Question: which of 10 crystals of three elements reaches a Young's modulus of 123 GPa, to within 5 GPa? Candidates are run one after another with MACE-MPA-0 in MACE 0.3.16. The table below lists the mean nearest-neighbour distance of each candidate, as found in earlier calculations.

| candidate | mean nearest-neighbour distance (Å) |
|---|---|
| Li4SiO4 (Cmcm) | 1.80 |
| Al3InO6 (Pm) | 1.85 |
| Ta4Ru2N3 (C2/m) | 2.10 |
| TaNi2Si2 (I4/mmm) | 2.35 |
| Sr4Sb2O (I4/mmm) | 2.86 |
| GaInPt4 (P-6m2) | 2.64 |
| AlAg6Sn (Pmm2) | 2.89 |
| AgInTe2 (R3m) | 2.80 |
| TiNi2Ge (Pmmn) | 2.51 |
| NiCu2Ru (I4/mmm) | 2.57 |

Since earlier results for crystals of three elements show a larger mean nearest-neighbour distance mostly going with a lower Young's modulus, the search follows that pattern when choosing candidates.

1. We start with AgInTe2, which gives 20 GPa.
2. That is too low, so next comes a crystal with a smaller mean nearest-neighbour distance: Ta4Ru2N3, at 2.10 Å. It gives 240 GPa.
3. A straight line through the last two results puts the target at a mean nearest-neighbour distance of about 2.47 Å. Of the crystals left, TiNi2Ge comes nearest (2.51 Å) and gives 101 GPa.
4. A linear estimate from the last two results points to a mean nearest-neighbour distance of about 2.45 Å. The closest remaining candidate is TaNi2Si2, at 2.35 Å, and it gives 126 GPa.

This is the crystal the search was after, found after four runs.